Target: a mean nearest-neighbour distance of 1.9220 Å for TiSi4C5 (R3m), within 0.0010 Å. I vary the strain along [1-100] under uniaxial stress and calculate with GFN1-xTB, using tblite. I can only run the calculation at -1, 0, +1 and +2 %.

I begin with 0 % and get 1.9247 Å.

So far the result is too high. I know that stretching a crystal usually moves its atoms apart. That points to -1 %, and there I got 1.9191 Å. There is no setting to report. The target sits between the results for the adjacent settings -1 % and 0 %, and neither is close enough. Of the two, 0 % is closer (1.9247 Å). On a straight line between them, 1.9220 Å corresponds to about -0.5 %.